Which biaxial strain in the (001) plane gives Sr2BiAsO6 (I4/m) a mean nearest-neighbour distance of 2.057 Å, to within 0.001 Å? This is determined by calculations with PBE in VASP. Only the settings -4.5, -3, -1.5 and 0 % are available for runs.

At 0 %, the result is 2.075 Å. Because stretching a crystal usually moves its atoms apart, a value that is too high calls for a move toward -1.5 %. That run gives 2.067 Å. A straight line through the last two runs reaches the target at about -3.4 %. The nearest available setting is -3 %, which gives 2.057 Å. This is within the tolerance, and the search ends after three runs.